At which share of K replaced by Cs does the mean nearest-neighbour distance of KCl (CsCl type) reach 3.3271 Å, within 0.0070 Å? LDA calculations in VASP 6.6.1 are used to find out. Runs are available only at 0, 33.3, 50, 83.3 and 100 %.

A first calculation at 100 % yields 3.4425 Å. A run at one limit of the range gave a value that is too high. The search can only move inward from there. Next comes 83.3 %, with a result of 3.3484 Å. Moving on in the same direction to 50 % gives 3.3319 Å. The value falls inside the tolerance, and the search ends here.